This search looks for the biaxial strain in the (001) plane that gives TiAs (rock salt) a density of states near the Fermi level of 0.74 states/eV per atom, within 0.01 states/eV per atom. Each run is a calculation with optB88-vdW in CP2K. The calculations could be run only at -4.5, -3, -1.5 and 0 %.

A first run at 0 % returns 0.84 states/eV per atom. The first result, from an end of the range, was too high. All remaining settings lie on one side of it. The next choice is −3 %. That run returns 0.77 states/eV per atom.

Drawing a straight line through the last two results points to about −4.3 %. The closest setting we can use is −4.5 %. It gives 0.74 states/eV per atom. This meets the target closely enough, and the search ends.